Let's find which of 11 crystals of space group R-3m reaches a longitudinal speed of sound of 6.267 km/s, within 0.100 km/s. The longitudinal speed of sound of each candidate comes from MACE-MPA-0 in MACE, one at a time. So before starting, here is the volume per atom of each candidate, as found in earlier calculations.

```
candidate   volume per atom (Å³)
Co2NiRuSi4                11.263
Hf8BN3O4                  12.035
CaLaPO                    22.598
MgZrBi2                   27.509
Sc3InFe2S8                21.036
NaSbS2                    23.525
Ir4SiGe                   15.594
HfNb4C5                   11.606
CaZrSb2                   28.269
CoNiRu2                   12.583
CsIBr2                    42.773
```

For crystals of space group R-3m, the volume per atom and the longitudinal speed of sound have mostly moved in opposite directions in earlier results: a larger volume per atom, a lower longitudinal speed of sound. That tells us where to look next.

Let's begin with Sc3InFe2S8. Its longitudinal speed of sound is 5.623 km/s.

The value is below the target, so we move to Ir4SiGe, with its smaller volume per atom of 15.594 Å³. It gives 4.694 km/s.

Against what the rule of thumb suggests, Ir4SiGe takes us further from the target, which shows the volume per atom isn't the whole story. We're under the target, so the next candidate should have a smaller volume per atom. Co2NiRuSi4 has 11.263 Å³, and it comes out at 6.271 km/s.

Since the result is within the tolerance of the target value, this is the crystal we wanted.